# Identifying, among crystals of space group P4mm, a crystal of given effective electron mass

This search looks for a crystal with an effective electron mass of 0.518 mₑ, within 0.020 mₑ, among 13 crystals of space group P4mm. Each candidate is calculated separately with PBEsol as implemented in Quantum ESPRESSO. For each candidate, the band gap from earlier calculations is given in the following table.

```
candidate,band gap (eV)
Y2ScInN4,0.340
Ba2BrClF2,4.966
SrTiO3,1.863
Ba2HfTiO6,2.473
KNaMg2As2,0.966
CaZrO3,3.437
CsRbICl,4.117
Sr2ZrHfO6,3.457
Li2Mg2CS,1.171
BaTiO3,1.824
CaTiO3,2.224
YSc2InN4,0.325
Hf2SnPb3O9,2.344
```

The selection relies on a trend seen in earlier results for crystals of space group P4mm: a larger band gap mostly accompanies a larger effective electron mass.

For the first candidate, CsRbICl, the effective electron mass comes out as 0.377 mₑ. As the result lies below the target, Ba2BrClF2 is chosen next for its larger band gap of 4.966 eV. It yields 0.520 mₑ. This meets the target: Ba2BrClF2 gives 0.520 mₑ, after two runs.